At which biaxial strain in the (0001) plane does the band gap of Hf3Se2S4 (P-3m1) come to 0.519 eV, within 0.010 eV? This is answered with calculations using PBE+D3(BJ) in GPAW 26.7.0. At settings other than 0, +0.5, +1 and +1.5 %, no runs could be done.

The search begins at 0 %, and the result there is 0.486 eV.
With the first run at the limit of the range and its value too low, only the settings on the far side were left to try. +0.5 % came next and gave 0.560 eV.
No available setting meets the target. The results for 0 % and +0.5 % enclose 0.519 eV, yet both lie outside the tolerance. Of these, 0 % comes closest with 0.486 eV. Interpolating in a straight line gives about +0.22 % for the setting that would match.